Calculations with MACE-MPA-0 in MACE 0.3.16 are used to find the biaxial strain in the (001) plane for which AlNi (CsCl type) attains a strain normal to the plane of -1.873 %, to within 0.200 %. The settings considered here are restricted to -1.5, -0.75, +0.75 and +1.5 %.

The search is begun at -0.75 %, where 1.103 % is found. It is known that a crystal that is stretched in a plane usually gets thinner across it. With the current value too high, the calculation was therefore repeated at +1.5 %, which yielded -1.931 %. The search ends at +1.5 %, which gives -1.931 % and satisfies the target, after two runs.